The question addressed here is what pressure gives HfTaN2 (P-6m2) a density of 14.81 g/cm³, within 0.02 g/cm³. It is answered by a sequence of rSCAN calculations in VASP. Calculations are available only at the following settings: 0, 2, 4, 6 and 8 GPa.

At 0 GPa, the initial calculation yields 14.64 g/cm³. So far the result is too low. It is known that pressure raises the density. The search therefore moves to 2 GPa, which yields 14.73 g/cm³.

A linear estimate based on the last two results places the target near 3.8 GPa. The closest setting that can be used is 4 GPa, and it yields 14.82 g/cm³. This is close enough to the target of 14.81 g/cm³ to satisfy the tolerance. The search therefore ends, having required three runs.